Among 11 crystals that contain zirconium, which one has a Debye temperature of 837.0 K, within 10.0 K? To answer this, we calculate the Debye temperature with PBEsol in the unnamed code, one candidate after another. The table gives the mean atomic mass of each candidate. These values are known in advance.

| candidate | structure | mean atomic mass (u) |
|---|---|---|
| CaZrAl2O6 | P4/mmm | 28.13 |
| ZrPb2 | Cmcm | 168.54 |
| ZrTi3N2 | Amm2 | 43.81 |
| Zr6GeBi2 | P-62m | 115.33 |
| ZrTiO4 | Pmc2_1 | 33.85 |
| La2ZrPbO6 | R-3 | 67.22 |
| ZrHf3N4 | Pmmm | 85.34 |
| ZrZn2 | cubic Laves | 73.99 |
| Zr2TaC2N | P-3m1 | 66.90 |
| ZrTiPb2O6 | R3m | 64.95 |
| ZrAlCN | R3m | 36.06 |

The choice is guided by a trend. For crystals that contain zirconium, those with a higher mean atomic mass mostly show a lower Debye temperature.

1. We begin with ZrTi3N2. The result is 647.3 K.
2. The value is too low. A lower mean atomic mass is called for, so CaZrAl2O6 comes next (28.13 u). The result is 834.7 K.

The search is complete after two runs. This is the crystal sought.